Target: a lattice parameter c of 7.536 Å for TiVMoN3 (P3m1), within 0.002 Å. Setting: pressure. Method: PBE in VASP. For this, the options are 0, 1.5, 3, 4.5 and 6 GPa, with nothing outside that list.

First up is 0 GPa, giving 7.546 Å. So far the result is too high, and pressure usually shortens the lattice parameters. That points to 1.5 GPa, and the run there gives 7.536 Å. This is close enough to 7.536 Å, and the search ends.